# Finding the biaxial strain in the (0001) plane at which Ge (P6_3/mmc) reaches a target volume per atom

The goal is to find the biaxial strain in the (0001) plane that brings the volume per atom of Ge (P6_3/mmc) to 23.38 Å³, with a tolerance of 0.04 Å³. Each run is a PBEsol calculation in Quantum ESPRESSO. Keep in mind that runs exist for -0.75, 0, +0.75 and +1.5 % only.

The first run, at 0 %, gives 22.82 Å³. So far the value is too low. Since stretching a crystal usually gives it more volume, the next run uses +0.75 %, which gives 23.08 Å³.

A straight line through the last two runs reaches the target at about +1.62 %. The nearest available setting is +1.5 %, which gives 23.40 Å³. That is close enough to the target of 23.38 Å³, and we stop after three runs.